This entry tracks the search for the biaxial strain in the (100) plane that brings the strain normal to the plane of HfTiPb2O6 (I4mm) to −1.46 %, within 0.20 %, using PET-OMAD-S+D3(BJ) calculations in UPET 0.3.1. Runs exist for -2, -1, +1 and +2 % and for no other settings.

We start at −1 %, which gives 0.82 %.

The value so far is too high. Since a crystal that is stretched in a plane usually gets thinner across it, the next setting to try is +1 %, which gives −0.75 %.

From the last two runs, a linear estimate gives roughly +1.9 %. The next run is at +2 %, the nearest available, and gives −1.46 %.

It is within the tolerance, so the search is done after three runs.

Here are all the runs described above, in the order they were made.

```
strain (%)  normal strain (%)
−1                       0.82
1                       −0.75
2                       −1.46
```